### Searching crystals of space group C2/m that contain tellurium for a target maximum zone-centre phonon frequency without LO shift

We now ask which of 11 crystals of space group C2/m that contain tellurium has a maximum zone-centre phonon frequency without LO shift of 160 cm⁻¹, within 3 cm⁻¹, calculating the maximum zone-centre phonon frequency without LO shift for one candidate at a time with MACE-MPA-0 in MACE.

From earlier calculations we already know the bulk modulus of each candidate, as listed in the following table.

| candidate | bulk modulus (GPa) |
|---|---|
| CdPb4Te5 | 39.15 |
| Mn3CoTe4 | 39.64 |
| Bi4TeSeO4 | 85.60 |
| ThBaTe4 | 35.72 |
| Sb4Te3Se3 | 19.88 |
| KHgTe | 16.39 |
| Mn3NiTe4 | 39.64 |
| Pt3Te2Se4 | 47.46 |
| SnPb3Te2Se2 | 39.52 |
| Pb4Te2SeS | 41.48 |
| Ge4TeSeS2 | 58.78 |

Earlier results for crystals of space group C2/m that contain tellurium show that those with a higher bulk modulus mostly have a higher maximum zone-centre phonon frequency without LO shift, and this guides our choice among the candidates. Our first choice is Ge4TeSeS2, for which we obtain 184 cm⁻¹. As the last result is too high, we pick Pt3Te2Se4, whose bulk modulus of 47.46 GPa is lower, and find 196 cm⁻¹. The rule of thumb fails for Pt3Te2Se4, whose result lies further from the target, and this reminds us that the bulk modulus is not the only influence. We carry on with the search. Since the result is too high, SnPb3Te2Se2 comes next. Its bulk modulus of 39.52 GPa is lower. The calculation gives 120 cm⁻¹. The straight line through the two most recent results reaches the target at a bulk modulus of about 43.70 GPa. Choosing the nearest remaining crystal, Pb4Te2SeS with 41.48 GPa, we find 161 cm⁻¹. With this result inside the tolerance, we have found the crystal we were looking for.